**Finding the isotropic strain at which CuI (zinc blende) reaches a chosen width of the top valence band**

Using the unnamed code with r2SCAN, several runs were made to find the isotropic strain at which CuI (zinc blende) has a width of the top valence band of 1.44 eV, allowing a difference of 0.01 eV. It should be kept in mind that runs are possible only at 0, +0.5, +1, +1.5, +2, +2.5 and +3 %.

The first run, at 0 %, gives 1.56 eV.
Since the first result was too high and it came from the setting at the very end of the range, the search had to move in the only direction left. This led to +1 %, which gave 1.46 eV.
The direction was right, but the step was not large enough, so +1.5 % is tried next and gives 1.41 eV.
No setting gives a result within the tolerance. The settings +1 % and +1.5 % are next to each other, and the target of 1.44 eV falls between their results. Of the two, +1 % comes closest with 1.46 eV, and a linear interpolation places the target at roughly +1.20 %.